The biaxial strain in the (001) plane at which the mean nearest-neighbour distance of SiC (zinc blende) reaches 1.8814 Å, within 0.0010 Å, is sought by calculations with EDIP in LAMMPS 22 Jul 2025. No settings other than -3, -2, -1 and 0 % were considered in the runs.

The first calculation, at -3 %, results in 1.8644 Å. It is known that stretching a crystal usually moves its atoms apart. As the current value is too low, -1 % is run next and gives 1.8808 Å. This is within the tolerance, and the search is ended.